Matching a target electron affinity within films with (11-20) faces

The question is which of 10 films with (11-20) faces reaches an electron affinity of 3.527 eV, within 0.080 eV. Each candidate is calculated in turn, with TPSS in VASP 6.6.1. The crystal structures were relaxed beforehand with PBE, a different method. Earlier calculations give the band gap of each candidate. The table lists them.

| candidate | crystal structure | film | band gap (eV) |
|---|---|---|---|
| AlGaIn2N4(11-20) | P3m1 | 5.1 Å | 0.68 |
| ZnTe(11-20) | wurtzite | 8.7 Å | 2.19 |
| Mg2PCl(11-20) | P3m1 | 5.9 Å | 1.37 |
| GaInAs2(11-20) | R3m | 8.4 Å | 1.04 |
| AlInCdO4(11-20) | R3m | 8.4 Å | 1.27 |
| LiTaO3(11-20) | R3c | 10.4 Å | 3.55 |
| GaInSb2(11-20) | P3m1 | 9.1 Å | 0.98 |
| LiBiO3(11-20) | R-3c | 8.2 Å | 0.27 |
| LiAlO2(11-20) | R-3m | 12.7 Å | 3.79 |
| SnC(11-20) | wurtzite | 7.2 Å, H-capped | 2.39 |

Earlier data on films with (11-20) faces: band gap and electron affinity mostly move in opposite directions. So a larger band gap points to a smaller electron affinity. This guides the selection. Start with SnC(11-20). The run gives 2.418 eV. Too low. So the next candidate has a smaller band gap. This is Mg2PCl(11-20), at 1.37 eV. Result: 3.567 eV. It meets the target of 3.527 eV within the tolerance. The search stops after two runs.